This brief records a search among 14 films that contain molybdenum for a density of states near the Fermi level of 0.259 states/eV per atom (tolerance 0.030 states/eV per atom). Each candidate is calculated in turn with GPAW 26.7.0 at the LDA level.

Earlier calculations provide the mean nearest-neighbour distance for every candidate, as given in the following table.

```
candidate,crystal structure,film,mean nearest-neighbour distance (Å)
Mo3P2C(10-10),–,"8 Å, C at the surface",2.2663
Nb2W2Mo(100),C2/m,6.5 Å,2.5876
TiMoSi4(110),F222,4.0 Å,2.5161
MoSiAs(001),–,"8 Å, As at the surface",2.5950
MoSi2(001),I4/mmm,11.7 Å,2.5275
Mo3AsP2(10-10),–,"8 Å, As at the surface",2.3769
PtMo2Ge(001),–,"10 Å, Ge at the surface",2.7058
MoO2(001),P4_2/mnm,4.0 Å,1.8979
MoSiGe(100),Pmn2_1,10.1 Å,2.4949
NbMoAs2(100),Imm2,6.7 Å,2.5000
AgMo(110),–,"9 Å, Ag at the surface",2.6444
Nb2W3Mo2(100),C2/m,14.8 Å,2.6727
TiMo(110),C2/m,9.8 Å,2.5400
AgPtMo2(001),–,"10 Å, Ag at the surface",2.6865
```

For films that contain molybdenum, previous results indicate that the density of states near the Fermi level is mostly higher where the mean nearest-neighbour distance is larger. The choice of candidates is guided accordingly. AgPtMo2(001) is calculated first. Its density of states near the Fermi level is 1.075 states/eV per atom. The last value being too high, Mo3P2C(10-10) follows, with a smaller mean nearest-neighbour distance of 2.2663 Å. It returns 0.643 states/eV per atom. The value lies above the target. Moving to a smaller mean nearest-neighbour distance, the next choice is MoO2(001) (mean nearest-neighbour distance: 1.8979 Å), with the result 0.277 states/eV per atom. MoO2(001) meets the target with 0.277 states/eV per atom, after three runs.